Determination of the biaxial strain in the (11-20) plane that gives CrMoN2 (P-3m1) a specified mean nearest-neighbour distance

Calculations with MACE-MPA-0 in MACE are used to find the biaxial strain in the (11-20) plane that brings the mean nearest-neighbour distance of CrMoN2 (P-3m1) to 2.063 Å within 0.001 Å. Only the following settings can be evaluated: -2.25, -1.5, -0.75 and 0 %.

The first run, at 0 %, gives 2.089 Å. The value so far is too high. Since stretching a crystal usually moves its atoms apart, the next run uses -1.5 %, which gives 2.071 Å. Using a linear estimate from the last two runs, the target lies at about -2.17 %. The nearest available setting, -2.25 %, gives 2.062 Å. This is within the tolerance of the target, and the search ends.